## Following the volume per atom of Ti2NbMoO8 (C222) as the biaxial strain in the (001) plane changes, up to the target value

Using r2SCAN in VASP, we look for the biaxial strain in the (001) plane that brings the volume per atom of Ti2NbMoO8 (C222) to 12.17 Å³, within 0.02 Å³. What we have to work with is a fixed set of settings, namely -4.5, -3, -1.5 and 0 %.

Beginning at 0 %, the result is 12.32 Å³. The value so far is too high, and since stretching a crystal usually gives it more volume, the next setting to try is −1.5 %, which gives 12.17 Å³. That is within the tolerance of the target, so the search stops here.